This search targets an in-plane stress of 4.9 GPa (within 0.5 GPa) for LiTi2BiO6 (R3), varying the biaxial strain in the (0001) plane. All runs use r2SCAN+SOC in the unnamed plane-wave code. Runs can be performed at -2, -1, +1 and +2 %, but not at any intermediate setting.

At -1 %, the first result is -2.8 GPa. So far the value is too low. We know that more stretching needs more tensile stress, so the search continues with +1 % and obtains 2.6 GPa. The last two runs suggest, on a straight line, a setting of about +1.9 %. We use +2 % and get 5.1 GPa. The result falls within the tolerance, and no further runs are needed.